For MgSiO3 (Cmcm), the volume per atom depends on the strain along [100] under uniaxial stress. The aim is to find the setting that gives 8.16 Å³ within a tolerance of 0.01 Å³, and HSE06 calculations in VASP are used for this. Only a limited set of settings is available for the calculations, namely -1.2, 0, +1.2 and +2.4 %.

At 0 %, the calculation yields 8.08 Å³. It is known that stretching a crystal usually gives it more volume. With the current value too low, the setting is therefore moved to +2.4 %, and 8.23 Å³ is obtained.

The linear estimate from the last two runs is about +1.3 %. Since +1.2 % is the nearest available setting, it is chosen, and it gives 8.16 Å³. This value is accepted, as it lies within the tolerance of the target.